Adjusting strain along [010] under uniaxial stress to reach a target mean nearest-neighbour distance in TiAl2O5 (Cmc2_1)

Calculations at the PBEsol level in VASP are used here to find at which strain along [010] under uniaxial stress the mean nearest-neighbour distance of TiAl2O5 (Cmc2_1) equals 1.8645 Å, within 0.0006 Å. At present, the calculations can be carried out at 0, +1, +2 and +3 % only.

Starting at 0 %, the calculation gives 1.8517 Å. The value so far is too low. Because stretching a crystal usually moves its atoms apart, the next run uses +2 %, which gives 1.8603 Å. A straight line through the last two runs reaches the target at about +3.0 %. The nearest available setting is +3 %, which gives 1.8645 Å. This lies within the tolerance, so the search ends here.